# PtSnSe2S2 (Pm): the pressure needed for a target lattice parameter b

The aim is the pressure at which the lattice parameter b of PtSnSe2S2 (Pm) comes to 3.717 Å, within 0.002 Å. The runs use PBE+D3(BJ) in the unnamed plane-wave code. Calculations are available only at 0, 2, 4 and 8 GPa.

Starting at 8 GPa, the value is 3.683 Å. The current value is too low, and pressure usually shortens the lattice parameters. This points to 2 GPa as the next setting. It gives 3.716 Å. The result lies close enough to 3.717 Å, within the tolerance, and the search is complete.